**Crystals of space group R-3m: selection by volume per atom**

For 11 crystals of space group R-3m, the question is which one reaches a volume per atom of 25.53 Å³ within 0.60 Å³. One candidate after another is calculated with PBEsol, using GPAW. The table below gives the mean atomic mass of each candidate, which is available in advance.

```json
[
  {"candidate": "Li4AlCu2Ag", "mean atomic mass (u)": 36.21},
  {"candidate": "RbPt2S3", "mean atomic mass (u)": 95.30},
  {"candidate": "Li4PCl", "mean atomic mass (u)": 15.70},
  {"candidate": "CsBiTe2", "mean atomic mass (u)": 149.27},
  {"candidate": "YSeF", "mean atomic mass (u)": 62.29},
  {"candidate": "HgPbTe2", "mean atomic mass (u)": 165.75},
  {"candidate": "Cd6BiAs3", "mean atomic mass (u)": 110.82},
  {"candidate": "AlAgO2", "mean atomic mass (u)": 41.71},
  {"candidate": "PtRh", "mean atomic mass (u)": 149.00},
  {"candidate": "CeMg4Ag2Pt", "mean atomic mass (u)": 81.02},
  {"candidate": "TaMo", "mean atomic mass (u)": 138.45}
]
```

Guided by earlier results for crystals of space group R-3m, in which a higher mean atomic mass mostly came with a larger volume per atom, the search picks its candidates accordingly.

As a starting point, YSeF is calculated, giving a volume per atom of 21.10 Å³.

Since the result falls short of the target, the next candidate is CeMg4Ag2Pt, with a higher mean atomic mass of 81.02 u. Its result is 20.44 Å³.

With CeMg4Ag2Pt, the value moves away from the target despite the rule of thumb, so the mean atomic mass cannot be all that counts. The search proceeds. Because the last result is too low, RbPt2S3 is chosen next for its higher mean atomic mass, 95.30 u. It yields 23.97 Å³.

From a straight line through the two latest points, a mean atomic mass of about 101.61 u is expected to meet the target. Next comes Cd6BiAs3, whose mean atomic mass of 110.82 u is the closest available, with a result of 25.82 Å³.

Since its value falls within the tolerance, this crystal is the one sought.